We look among 9 crystals that contain vanadium for a net spin moment per atom of 0.480 μB within 0.020 μB, calculating one candidate after another with SCAN in VASP. The geometries come from an earlier relaxation with PBEsol.

Density of states near the Fermi level for each candidate, from earlier calculations:

\begin{tabular}{lr}
\hline
candidate & DOS within 0.2 eV of the Fermi level (states/eV per atom) \\
\hline
VPtTe4 (P-3m1) & 0.562 \\
Zr2VRu3Si3 (Amm2) & 0.460 \\
VAgTe2 (R-3m) & 0.686 \\
VPb2SbO6 (Amm2) & 0.245 \\
Ta2VRu3Si3 (Amm2) & 0.533 \\
CsVO2 (P4/mmm) & 0.758 \\
VSnS4 (Cmmm) & 0.273 \\
NdV2PbO5 (P4/mmm) & 0.833 \\
HfVO4 (R-3m) & 0.453 \\
\hline
\end{tabular}

Guide: for crystals that contain vanadium, earlier results show a larger net spin moment per atom mostly where the density of states near the Fermi level is higher. For Zr2VRu3Si3, tried first, the net spin moment per atom comes out at 0.154 μB. The result is too low. NdV2PbO5, with the higher density of states near the Fermi level of 0.833 states/eV per atom, follows and gives 0.697 μB. The last two results, joined by a straight line, point to a density of states near the Fermi level near 0.684 states/eV per atom. VAgTe2, at 0.686 states/eV per atom, comes nearest and gives 0.527 μB. By a straight line through the last two results, the target lies at a density of states near the Fermi level of about 0.645 states/eV per atom, so VPtTe4 (0.562 states/eV per atom) is next: 0.288 μB. Result: none found. The results so far and the search rule place the wanted density of states near the Fermi level between 0.562 states/eV per atom and 0.686 states/eV per atom, but no untried candidate lies in that range. Closest: VAgTe2, with 0.527 μB.